**Setting the uniaxial stress of SrCuO2 (P4/mmm) through the choice of strain along [001] under uniaxial stress**

Using VASP with rMS-RPBEl, we change the strain along [001] under uniaxial stress for SrCuO2 (P4/mmm) until its uniaxial stress lies within 0.2 GPa of 1.1 GPa. You can run the calculation at -1.5, -0.75, +0.75 and +1.5 %, but at no other setting.

Starting point: +1.5 %, giving 2.3 GPa. The current result is too high. Because more stretching needs more tensile stress, the step goes to +0.75 %. It gives 1.2 GPa. That meets the target 1.1 GPa within the tolerance. Search complete after two runs.